Using PBEsol+DMFT in w2dynamics 1.1.5 on the bands of Quantum ESPRESSO 7.5, I searched 15 crystals that contain iron for a quasiparticle mass enhancement of 3.8, within 0.1, one calculation at a time. The geometries were relaxed beforehand, using PBEsol. The DMFT results are for the paramagnetic state at 600 K. Before choosing, it helps to look at the maximum instantaneous d-shell moment of the candidates, which earlier calculations have already supplied. The table below gathers them.

\begin{tabular}{lr}
\hline
candidate & max. instantaneous moment of a d shell (μB) \\
\hline
GaFe3 (P6\_3/mmc) & 2.189 \\
Fe4Se3S3 (R32) & 1.744 \\
FeSn (CsCl type) & 1.761 \\
FeNiSb (P-62m) & 2.295 \\
FeSiGe (I4/mmm) & 1.626 \\
FeGe (P6/mmm) & 1.920 \\
Fe3Ni (C2/m) & 2.307 \\
InFePb (Ima2) & 2.333 \\
Mn3FeRu12 (Im-3m) & 2.531 \\
Fe6Si2B (P-62m) & 2.087 \\
Al3Fe4Ni (Cmmm) & 1.825 \\
NbFe3 (Cu3Au type) & 1.913 \\
MnFeB (P4/nbm) & 1.993 \\
MnFeB (P4/mbm) & 2.028 \\
VFe3 (Cu3Au type) & 1.885 \\
\hline
\end{tabular}

For crystals that contain iron, earlier results show a clear tendency: a larger maximum instantaneous d-shell moment mostly comes with a larger quasiparticle mass enhancement. I let this guide the choice.

I started with FeGe, which gives 2.6.

That is too low, so next comes a crystal with a larger maximum instantaneous d-shell moment: GaFe3, with 2.189 μB. It gives 3.8.

With this, the search is over: this crystal is the one I was after.